Among 8 crystals of space group C2/m that contain phosphorus, one with a density of states near the Fermi level of 0.07 states/eV per atom is sought. The tolerance is 0.01 states/eV per atom. Calculations run one by one with CP2K and LDA. Earlier calculations provide the volume per atom for all candidates. The table gives them.

| candidate | volume per atom (Å³) |
|---|---|
| GaInSbP | 21.02 |
| In4PClO4 | 17.46 |
| MnPTe3 | 25.41 |
| AlBP2 | 15.18 |
| MoP2 | 14.17 |
| CrPTe3 | 25.90 |
| CrPSe3 | 20.67 |
| Sb2AsPF | 21.20 |

For crystals of space group C2/m that contain phosphorus, the volume per atom and the density of states near the Fermi level tend to rise together. A larger volume per atom usually means a higher density of states near the Fermi level. The search uses this pattern.

Candidate one is MnPTe3. The calculated value is 0.51 states/eV per atom. The target is lower. Hence AlBP2 is tried, whose volume per atom is smaller at 15.18 Å³. Its value is 0.07 states/eV per atom. The crystal matches the target within the tolerance. No further candidates are needed.